This part of the report searches 9 point defects in crystals that contain phosphorus for one with a change in volume per atom of 2.5 %, within 0.1 %, and the change in volume per atom of each candidate is calculated in turn with GFN1-xTB in tblite 0.8.0.

From earlier calculations, the distance to the site's neighbours is available for every candidate, as shown in the following table.

```
candidate	crystal structure	defect	mean distance to neighbours (Å)
Al4SbAsP2	R3m	Te-doped, cell of 32 atoms	2.6208
Al5GaAs3P3	P3m1	8.33% S	2.4304
AlGa2As2P	I-4m2	Hg-doped, cell of 30 atoms	2.6841
Al2Ga5As6P	R3m	Te-doped, cell of 42 atoms	2.7465
BP	R-3m	3.12% Ge	2.1220
In4As3P	P-42m	Se-doped, +1.6% biaxial strain in the (001) plane, cell of 32 atoms	2.7014
Al2AsP	Cm	5.56% Cd	2.6928
AlP	wurtzite	6.25% Te	2.6598
In5As3P2	Imm2	Hg-doped, cell of 30 atoms	2.6229
```

Among point defects in crystals that contain phosphorus, previous results suggest that when the distance to the site's neighbours is larger, the change in volume per atom is mostly larger too, so this relation was used to select candidates.

The first candidate is Al2AsP with 5.56% Cd, whose change in volume per atom comes out as 1.7 %. The result is too low, which points to a larger distance to the site's neighbours. The next candidate is therefore Te-doped Al2Ga5As6P, with a distance to the site's neighbours of 2.7465 Å, and it gives 2.5 %. As this falls within the allowed deviation from 2.5 %, this crystal is the one that was sought, and the search stopped here.